We looked for the biaxial strain in the (001) plane at which the minimum direct gap of CsCaF3 (cubic perovskite) comes to 7.054 eV, allowing a tolerance of 0.020 eV. Each run used PBEsol in Quantum ESPRESSO. Bear in mind that we can only look at -2, -1, 0, +1 and +2 %, since those are the settings for which runs can be done here.

A first calculation at 0 % yields 7.157 eV. That is too high, and one run alone does not show which way to move, so a second run was made at −2 %. It gives 7.306 eV. A straight line through the last two runs reaches the target at about +1.4 %. The nearest available setting is +1 %, which gives 7.055 eV. The search is finished: the result lies within the tolerance, reached in three runs.

The runs described in this entry are summarised below, in the order in which they were run.

| strain (%) | minimum direct gap (eV) |
|---|---|
| 0 | 7.157 |
| −2 | 7.306 |
| 1 | 7.055 |